The question is simple: for which strain along [0001] under uniaxial stress does the mean nearest-neighbour distance of AlGaIn6N8 (P3m1) come to 2.0115 Å, within a margin of 0.0008 Å? Calculations with PET-OMat-S in UPET 0.3.1 supply the answer. Only certain settings are open to the calculations here, namely -4.5, -3, -1.5 and 0 %.

The first run, at 0 %, gives 2.0281 Å. At this point the value is too high. It is well established that stretching a crystal usually moves its atoms apart, so −1.5 % is the sensible next step. It gives 2.0221 Å. On a straight line through the last two points, the target falls at about −4.2 %. The closest setting we can use is −4.5 %, and it yields 2.0118 Å. That lies within the tolerance, and no further runs are needed.